You want to know what biaxial strain in the (0001) plane brings the density of MgZnO2 (R3m) to 4.111 g/cm³, give or take 0.010 g/cm³. I find out with revPBE+D3 in SIESTA. I can run the calculations at -2.4, -1.2, 0, +1.2 and +2.4 % and at no other settings.

The first run, at 0 %, gives 4.072 g/cm³. The value so far is too low. Since stretching a crystal usually lowers its density, I move to -1.2 %, which gives 4.141 g/cm³. Although 4.111 g/cm³ falls between the results for the neighbouring settings -1.2 % and 0 %, neither of them comes within the tolerance, so the search ends without a match. Of the two, -1.2 % comes closest with 4.141 g/cm³, and interpolating linearly between them puts the target near -0.7 %.